Which of these 12 crystals that contain palladium has a maximum zone-centre phonon frequency without LO shift of 324.95 cm⁻¹, give or take 8.00 cm⁻¹? We work through them one by one with PET-OMat-S runs in UPET 0.3.1. For guidance, the mean atomic mass of each candidate, already known:

```
candidate,structure,mean atomic mass (u)
NiPdSi2,P4mm,55.3
Pd2Ir2SiGe,P-6m2,116.3
Al3Pd2,P-3m1,58.8
Ti2Ni3PdSi2,Pmm2,54.3
CuAg3Pd2Sn2,Amm2,104.7
In2Co3Pd3Sb2,Pmm2,96.9
Zn4AuPd2Pt,Pmmm,108.3
FeNiPd2,P2/m,81.8
Ag2PdH4,I4/mmm,46.6
NiPdBiSb,P3m1,124.0
AgAu2Pd,F-43m,152.1
Pd2Ir2SiGe,P3m1,116.3
```

Among crystals that contain palladium, a higher mean atomic mass mostly goes with a lower maximum zone-centre phonon frequency without LO shift in earlier results. We use that to guide the choice.

1. First candidate: NiPdBiSb, with a maximum zone-centre phonon frequency without LO shift of 203.85 cm⁻¹.
2. That falls short. Trying a lower mean atomic mass with Pd2Ir2SiGe (P-6m2) (116.3 u) gives 279.97 cm⁻¹.
3. From a straight line through the last two results, we'd want a mean atomic mass near 111.8 u. Zn4AuPd2Pt comes nearest (108.3 u) and gives 199.22 cm⁻¹.
4. The result for Zn4AuPd2Pt goes against the guide, so there is more at play than mean atomic mass. We keep going. To bring the value up, a crystal with a lower mean atomic mass is chosen. This is In2Co3Pd3Sb2 (96.9 u), which gives 298.41 cm⁻¹.
5. Below target. Next is Al3Pd2, with a lower mean atomic mass (58.8 u). Result: 324.95 cm⁻¹.

Al3Pd2 does it, with 324.95 cm⁻¹. That is five runs in total.